To find an ionisation energy of 5.019 eV within 0.100 eV among 11 films with (010) faces that contain oxygen, candidates are calculated one at a time with PBEsol in GPAW.

Values of band gap for all candidates, taken from earlier calculations, are as follows.

```
candidate,crystal structure,film,band gap (eV)
Cs2CuAuO2(010),C2/m,5.8 Å,0.930
HfSnO4(010),Cmmm,13.7 Å,1.782
BaSeO3(010),P2_1/m,8.5 Å,3.507
TiO2(010),Pbca,4.6 Å,3.396
Ba2LaNbO6(010),C2/m,9.1 Å,2.107
AlHO2(010),Pnma,4.3 Å,3.867
Si2As2O(010),Cmc2_1,6.3 Å,1.022
Zn2SO(010),Cm,10.4 Å,1.932
ZrTiO4(010),P2_1/m,3.8 Å,4.094
ZrHfO4(010),Pmmn,8.9 Å,3.056
PbO2(010),–,"15 Å, O at the surface",0.146
```

Since earlier results for films with (010) faces that contain oxygen show that a larger band gap mostly goes with a higher ionisation energy, the choice follows this trend. The first candidate, AlHO2(010), gives 8.518 eV. Since the result is too high, we turn to a smaller band gap and take Si2As2O(010) (1.022 eV). It gives 5.108 eV. This is the crystal sought, and the search ends.